Among 13 crystals of three elements, one with an effective hole mass of 0.46 mₑ ± 0.10 mₑ is sought. Each candidate is calculated in turn, using RPBE in SIESTA 5.4.2. Geometry relaxation was done separately, with PBE.

For each candidate, the minimum direct gap is already available from earlier calculations. Values are listed below.

```
candidate,minimum direct gap (eV)
LuAlSe3 (C2/m),1.5
Cd5Se4S (R3m),0.8
Sc5InN6 (C2/m),1.3
Mg5CdO6 (P2/m),2.9
MgSiO3 (R3c),5.1
TiMnO3 (R-3),1.6
RuTeSe (Pmn2_1),0.9
AlGa4P5 (I-4m2),1.7
Al2Ga5N7 (R-3m),1.5
Al5As4P (Imm2),1.6
In5AsP4 (Imm2),0.5
MgZn4Te5 (R3m),1.5
ScInO3 (C2/m),2.9
```

Among crystals of three elements, a larger minimum direct gap mostly goes with a larger effective hole mass, according to earlier results. The search uses this.

First candidate: Cd5Se4S. Its effective hole mass is 0.22 mₑ.

The value is too low. Sc5InN6, with a larger minimum direct gap of 1.3 eV, comes next and gives 0.48 mₑ.

This crystal satisfies the search for 0.46 mₑ. Total: two runs.